### A target surface energy among films with (100) faces that contain tin

The aim was to find, among 13 films with (100) faces that contain tin, one whose surface energy is 0.618 J/m² to within 0.040 J/m², calculating candidates one after another with PBE in VASP 6.6.1. From earlier calculations, the candidates have the following values of mean nearest-neighbour distance.

| candidate | crystal structure | film | mean nearest-neighbour distance (Å) |
|---|---|---|---|
| Ni2CuSn(100) | Ama2 | 8.6 Å | 2.558 |
| SnPb4Te4Se(100) | Imm2 | 4.6 Å | 2.982 |
| PdSn(100) | Pnma | 12.3 Å | 2.705 |
| TiSnO4(100) | Cmmm | 10.0 Å | 1.958 |
| Cs2SnCl6(100) | Fm-3m | 11.4 Å | 2.740 |
| ZnSnO3(100) | C2/m | 6.3 Å | 1.981 |
| NiCuAgSn(100) | Pmn2_1 | 8.9 Å | 2.642 |
| SrSnO3(100) | Pnma | 5.8 Å | 2.111 |
| Zr2SiSnO8(100) | I-4m2 | 3.4 Å | 1.854 |
| CuAgAu2Sn2(100) | Immm | 4.1 Å | 2.708 |
| CuAg2Sn(100) | Pmn2_1 | 7.1 Å | 2.837 |
| IrSnO4(100) | Cmmm | 6.6 Å | 1.979 |
| CdSnO3(100) | C2/m | 17.4 Å | 2.095 |

The choice is guided by earlier results for films with (100) faces that contain tin, in which a larger mean nearest-neighbour distance mostly came with a lower surface energy.

A first calculation for SnPb4Te4Se(100) yields a surface energy of 0.148 J/m².

The value is below the target, and the next candidate therefore has a smaller mean nearest-neighbour distance. For Ni2CuSn(100), with 2.558 Å, the result is 1.140 J/m².

A straight line through the last two results puts the target at a mean nearest-neighbour distance of about 2.781 Å. Of the remaining candidates, Cs2SnCl6(100) (2.740 Å) comes nearest, and it gives 0.083 J/m².

A linear estimate from the last two results points to a mean nearest-neighbour distance of about 2.648 Å. Among those left, NiCuAgSn(100) (2.642 Å) is closest, with a result of 0.810 J/m².

Joining the last two results by a straight line suggests a mean nearest-neighbour distance of roughly 2.668 Å. The closest remaining candidate is PdSn(100), at 2.705 Å, which yields 1.122 J/m².

With PdSn(100) the value moved the wrong way, so the mean nearest-neighbour distance is not the only factor at work, and we carried on with the remaining candidates. Since the result is too high, we chose CuAgAu2Sn2(100), whose mean nearest-neighbour distance is larger at 2.708 Å, and obtained 0.591 J/m².

With this the target of 0.618 J/m² is met within the tolerance, and this crystal is the answer.